Calculations with PBEsol in VASP were performed for one candidate at a time, to identify which of 11 crystals that contain manganese has a Debye temperature of 333 K within 20 K.

Each candidate is listed below with its mean atomic mass, which was available before the search.

| candidate | mean atomic mass (u) |
|---|---|
| Sr2MnFeO6 (P4/mmm) | 38 |
| MnZnC2O6 (R-3) | 24 |
| MnNiSb (half-Heusler) | 78 |
| MnBeSe2 (P-4m2) | 55 |
| MgMnTeSe (Pmm2) | 71 |
| SrCaMn2O6 (Fm-3m) | 33 |
| MnZn2 (P4/mmm) | 62 |
| Sr2TiMnO6 (Fm-3m) | 37 |
| Mn3Pd (Cu3Au type) | 68 |
| RbMnF3 (cubic perovskite) | 39 |
| MnTe (rock salt) | 91 |

Earlier results for crystals that contain manganese show that those with a higher mean atomic mass mostly have a lower Debye temperature. This trend guided the choice of candidates.

The search starts with Sr2TiMnO6, which gives 683 K.

To lower the result, a candidate with a higher mean atomic mass was selected: MnNiSb, with 78 u. It gives 347 K.

The result matches the target of 333 K within the tolerance, so this is the crystal sought.